# Finding the biaxial strain in the (100) plane that gives MnCoP (Pnma) a desired mean nearest-neighbour distance

Calculations with PBEsol in the unnamed code are used to determine the biaxial strain in the (100) plane at which MnCoP (Pnma) reaches a mean nearest-neighbour distance of 2.226 Å, allowing a deviation of 0.001 Å. Calculations are available only at -1.5, -1, -0.5 and 0 %, so the answer can be given only in terms of these settings.

The first run, at 0 %, gives 2.228 Å. It is established that stretching a crystal usually moves its atoms apart. As the value found up to this point is too high, the search continued at -1 %, where the calculation gave 2.216 Å.

With the target lying between the values found at -1 % and 0 %, the search continues at -0.5 %, between these two settings, where the result is 2.222 Å. Since the target of 2.226 Å falls between the results at -0.5 % and 0 %, two adjacent settings, and neither is within the tolerance, the search concludes without a match. The nearer of the two is 0 %, which gave 2.228 Å, and a linear interpolation suggests that the target would be reached near -0.17 %.